## Volume per atom of Si5Ge3Sn2 (R3m) as a function of biaxial strain in the (0001) plane

At which biaxial strain in the (0001) plane does the volume per atom of Si5Ge3Sn2 (R3m) reach 23.943 Å³, within 0.060 Å³? We answer this with PET-OMat-S calculations in UPET. The accessible settings are restricted to -1.5, -0.75, 0, +0.75 and +1.5 %.

The run at +1.5 % returns 24.830 Å³. The result so far is too high. Given that stretching a crystal usually gives it more volume, 0 % is run next and yields 24.257 Å³.

A linear estimate from the last two runs points to about −0.82 %. We run the nearest setting, −0.75 %, and obtain 23.984 Å³. This meets the target of 23.943 Å³ within tolerance, ending the search after three runs.